The question here is which of 13 crystals that contain cadmium has a band gap of 1.430 eV, within 0.080 eV. We calculate the band gap one candidate at a time, with PBEsol0 in VASP 6.6.1. The structures used here were relaxed beforehand with PBEsol.

The following table gives the mean atomic mass of each candidate, known before the search starts.

```
candidate     structure  mean atomic mass (u)
CdAg2GeSe4        I-42m                 89.58
CaCdAsBr          P-6m2                 76.83
CdZnS2            P-4m2                 60.48
MnCdSe2              Cm                 81.32
CdAg2GeSe4           P1                 89.58
ZnCdTe2           P-4m2                108.25
Zn8Cd2TeSeS8         Pm                 60.55
VCdBiO6             P-1                 52.04
Zn2Cd2SeS3         P3m1                 66.34
Zn4CdTeS4            Cm                 62.98
ZnCdSeS             R3m                 72.21
CdHg2S3              Cm                101.63
BeCdSeS             R3m                 58.11
```

Earlier results for crystals that contain cadmium show that those with a higher mean atomic mass mostly have a smaller band gap. This guides which candidate to try next.

We start with BeCdSeS, which gives 3.575 eV.

The result is above the target. Next is CdHg2S3, whose mean atomic mass is higher at 101.63 u, and it comes out at 1.462 eV.

Since the value is within the tolerance, this is the crystal the search was meant to find.